## A search over the pressure for a chosen volume per atom of Mg2Cd2TeS3 (Pmmm)

The question here is which pressure brings the volume per atom of Mg2Cd2TeS3 (Pmmm) to 19.75 Å³ within 0.09 Å³, and we address it with PBEsol in VASP. Only the settings 0, 2, 4 and 8 GPa were available for the calculations, and any answer must be drawn from them.

At 0 GPa, the initial run gives 20.81 Å³. The value so far was too high. Because pressure lowers the volume per atom, the next run used 4 GPa, which gave 19.80 Å³. The value is therefore acceptable, and the search concludes after two runs in total.